For Sn3Se2S (P-3m1), we look for the pressure that brings the mean nearest-neighbour distance to 2.9033 Å, allowing a tolerance of 0.0040 Å. Each run is a calculation with MACE-MPA-0 in MACE. It is worth stating the constraint explicitly: the only settings available for runs are 0, 1.5, 3 and 4.5 GPa.

The first calculation is done at 0 GPa. It gives 2.9792 Å. The value so far is too high. Since pressure usually brings the atoms closer together, the next setting should lie on the side this indicates, and so we take 1.5 GPa, which gives 2.9512 Å.

The straight line through the two most recent results crosses the target close to 4.1 GPa. So we run at 4.5 GPa, the nearest setting, and get 2.9045 Å. With this the target of 2.9033 Å is reached within the tolerance, and the search ends after three runs.